**Solving for biaxial strain in the (001) plane: the band gap of HfSi2SnO8 (I-4m2)**

At which biaxial strain in the (001) plane does the band gap of HfSi2SnO8 (I-4m2) reach 2.95 eV, within 0.02 eV? PBE calculations in GPAW answer this. The set of possible settings consists of -3.6, -2.4, -1.2 and 0 % and nothing in between.

At −3.6 %, the first calculation yields 3.08 eV. We start at the end of the available settings, and the value comes out too high. The remaining settings all lie on one side, so we take −2.4 % next and find 2.94 eV. The result meets the target 2.95 eV within the tolerance, and we stop here after two runs. Interpolating between the runs, exactly 2.95 eV would occur at about −2.49 %.